## Data for crystals of space group P4/mmm: locating a given band gap

Calculations with HSE06@PBE in GPAW are used to find, among 10 crystals of space group P4/mmm, one whose band gap is 4.55 eV within 0.20 eV. Candidates are taken one at a time. Each structure had first been relaxed with r2SCAN.

The search is guided by the mean atomic mass, known for all candidates and given below.

```
candidate   mean atomic mass (u)
BaSn2PbO6                   67.8
BaHfSnPbO6                  73.8
CsBr2F                      77.9
Cs2SnPbF6                   70.6
YAlF6                       28.7
Sr3Zr2SnO9                  47.2
RbNaF2                      36.6
TaBrO2                      73.2
CaSn2PbO6                   58.1
SrSn2PbO6                   62.8
```

For crystals of space group P4/mmm, previous results indicate that the mean atomic mass and the band gap tend to move in opposite directions, a higher mean atomic mass mostly accompanying a smaller band gap. The next candidate is chosen with this in mind. The search starts with BaHfSnPbO6, which gives 3.74 eV. This is too low, so the next candidate has a lower mean atomic mass: BaSn2PbO6, with 67.8 u. It gives 2.84 eV. The value for BaSn2PbO6 departs from the target, contrary to expectation from its mean atomic mass. Other factors play a part, and the search proceeds. Since the result falls short of the target, CaSn2PbO6 is chosen next for its lower mean atomic mass of 58.1 u. Its value is 3.39 eV. On a straight line through the two latest results, the target corresponds to a mean atomic mass of about 37.6 u. Among the remaining candidates RbNaF2 is nearest, with 36.6 u. Its value is 6.84 eV. A linear estimate from the last two results places the target at a mean atomic mass of about 50.9 u. The nearest remaining candidate is Sr3Zr2SnO9, at 47.2 u, which yields 4.58 eV. This is the crystal sought, as its value is close enough to 4.55 eV.